### A screen of crystals that contain sodium for a chosen band gap

We search 14 crystals that contain sodium for one with a band gap of 3.324 eV, within 0.200 eV, computing candidates one by one with mBJ in VASP 6.6.1. Structural relaxation was done separately, with PBE. The table below lists the mean atomic mass of each candidate, which is already known.

| candidate | structure | mean atomic mass (u) |
|---|---|---|
| NaLiTa2O6 | R3 | 48.8 |
| NaLiN2O6 | R-3 | 15.4 |
| Na2AuP | Cmcm | 68.5 |
| Na2WO4 | spinel | 42.0 |
| Na2TaSbO6 | R-3 | 44.5 |
| NaBiTeSe | R3m | 109.6 |
| Na2TaNbO6 | R-3 | 41.6 |
| NaAg2SbS4 | I-42m | 61.1 |
| Cs2NaGaF6 | Fm-3m | 47.3 |
| Na2TaNbO6 | R3 | 41.6 |
| NaCrO2 | C2/m | 26.7 |
| NaLaPb2O6 | I-42m | 67.2 |
| NaLaSn2O6 | I-42m | 49.5 |
| NaLiTaNbO6 | C2 | 40.0 |

For crystals that contain sodium, earlier results mostly pair a higher mean atomic mass with a smaller band gap. Candidates are picked with this in mind.

Starting from Cs2NaGaF6, the calculated band gap is 8.918 eV. The value lies above the target. Next is Na2AuP, whose mean atomic mass of 68.5 u is higher, and it gives 1.240 eV. A straight line through the last two results puts the target at a mean atomic mass of about 62.7 u. Of the candidates left, NaAg2SbS4 comes nearest with 61.1 u, and it gives 1.513 eV. Too low. Moving to a lower mean atomic mass, we try NaLiTa2O6 (48.8 u) and get 4.599 eV. The linear estimate from the last two results is a mean atomic mass of about 53.9 u. NaLaSn2O6, with 49.5 u, is nearest among those left and gives 3.295 eV. The search is therefore over: this crystal meets 3.324 eV.